# Effect of shear strain between [110] and [001] on the minimum direct gap of AlP (zinc blende)

The question is at which shear strain between [110] and [001] the minimum direct gap of AlP (zinc blende) reaches 3.04 eV, within 0.02 eV. We answer it with PBEsol calculations in VASP. Only the settings 0, +1.5, +3 and +4.5 % can be used here, so any value in between has to be judged from these runs.

Starting at +1.5 %, we obtain 3.08 eV.
The value is above the target. With only one point we cannot tell the direction, so we try +4.5 %, which gives 2.85 eV.
The target lies between the results at +1.5 % and +4.5 %, so the next run is at +3 %, between the two. It gives 2.97 eV.
Neither +1.5 % nor +3 % gives a result within the tolerance, although the target of 3.04 eV falls between them and no setting lies in between. The nearer one is +1.5 %, with 3.08 eV. Linear interpolation suggests the target would be reached at about +2.0 %.

The runs described above are listed here in the order in which they were carried out.

```
strain (%)  minimum direct gap (eV)
1.5                            3.08
4.5                            2.85
3                              2.97
```